Finding the isotropic strain that gives CaSe (rock salt) a chosen band gap

We seek the isotropic strain at which CaSe (rock salt) has a band gap of 2.01 eV, within 0.01 eV. The calculations use PBE in the unnamed plane-wave code. We can run the calculation at -3, -2.5, -2, -1.5, -1, 0, +0.5, +1.5, +2, +2.5 and +3 %, and at no other setting.

The search begins at 0 %. This gives 2.08 eV. The result exceeds the target. We need a second point to see the trend. At +0.5 %, the value is 2.12 eV.

The linear estimate from the last two runs is about -0.88 %. We run the nearest setting, -1 %. The result is 2.01 eV. This is close enough. The search is complete after three runs.